### The uniaxial stress of WO3 (P6/mmm) as a function of strain along [11-20] under uniaxial stress

The aim was to find the strain along [11-20] under uniaxial stress at which the uniaxial stress of WO3 (P6/mmm) came to 5.9 GPa, within 0.8 GPa. The runs used PBEsol in the unnamed plane-wave code. Only a fixed set of settings was available for the simulations: -2.4, -1.2, +1.2 and +2.4 %.

The first run, at +2.4 %, gave 8.4 GPa. The value so far was too high. Since more stretching needs more tensile stress, the next run used −1.2 %, which gave −4.5 GPa. A linear estimate from the last two runs put the target near +1.7 %, so the run was made at +1.2 %, the closest setting available. It gave 4.3 GPa. In the end the target of 5.9 GPa was bracketed but not met. The results for the neighbouring settings +1.2 % and +2.4 % both fell outside the tolerance, with +1.2 % nearer at 4.3 GPa. Joining them with a straight line gave an estimate of about +1.7 % for the point where the target would be reached.